The transverse strain of Li7TaO6 (R3) as a function of strain along [1-100] under uniaxial stress, and where it hits the target

At which strain along [1-100] under uniaxial stress does the transverse strain of Li7TaO6 (R3) reach -0.318 %, within 0.040 %? We answer this with PET-OMat-S calculations in UPET. We can only run the calculations at -1.5, -0.75, +0.75 and +1.5 %.

The search opens with a run at -1.5 %, which gives 0.398 %.

Our value is too high, and a crystal that is stretched in one direction usually shrinks across it. The search therefore moves to +0.75 %, where we get -0.198 %.

From the last two runs, a linear estimate points to +1.20 %. Rounding to the nearest available setting, we run at +1.5 % and obtain -0.399 %.

Between the neighbouring settings +0.75 % and +1.5 % lies the target of -0.318 %, and neither result is within the tolerance. The nearest is +1.5 %, at -0.399 %. Linear interpolation between the two results places the target at roughly +1.20 %.